The question here is which share of Si replaced by C sets the shear modulus of Si (P6_3/mmc) to 521 GPa, within 20 GPa, and we answer it with PET-OMat-S calculations in UPET 0.3.1. Only the settings 0, 25, 50, 75 and 100 % are open to calculation.

At 75 %, the first run yields 218 GPa. To find the direction from a value that is too low, we add a run at 25 %, which yields 78 GPa. The last step goes the wrong way, so we turn to 100 %, on the other side, and obtain 519 GPa. The value falls within the tolerance, and the search concludes here.